# Pressure as a control on the mean nearest-neighbour distance of KYTi2O6 (P4/mmm)

The task is to find the pressure at which KYTi2O6 (P4/mmm) has a mean nearest-neighbour distance of 2.0907 Å, to within 0.0010 Å. The calculations use PBE in VASP 6.6.1. The calculations can be set up for the following settings and no others: 0, 1.5, 3 and 6 GPa.

Starting at 0 GPa gives 2.0964 Å. So far the result is too high. We know that pressure usually brings the atoms closer together. This points to 3 GPa as the next setting, which gives 2.0847 Å. From the last two runs, a linear estimate gives roughly 1.5 GPa. The nearest setting is 1.5 GPa, with a result of 2.0905 Å. The deviation from the target of 2.0907 Å is within the tolerance, so no further runs are needed.

Below, the runs described above are listed in the order they were made.

```
pressure (GPa)  mean nearest-neighbour distance (Å)
0                                            2.0964
3                                            2.0847
1.5                                          2.0905
```